The question is at which biaxial strain in the (010) plane the volume per atom of SrZrCo4Ge4 (C2/m) reaches 15.351 Å³, within 0.020 Å³. Calculations with PBEsol in GPAW 26.7.0 are used to answer it. Calculations are available only at 0, +0.75, +1.5 and +2.25 %.

The search begins at +1.5 %, which yields 15.609 Å³.

The value so far is too high. It is known that stretching a crystal usually gives it more volume. The next run therefore uses +0.75 %, which gives 15.485 Å³.

A linear estimate from the last two results points to about −0.06 %. The closest setting that can be used is 0 %. It yields 15.360 Å³.

This lies within the tolerance of the target, and the search ends.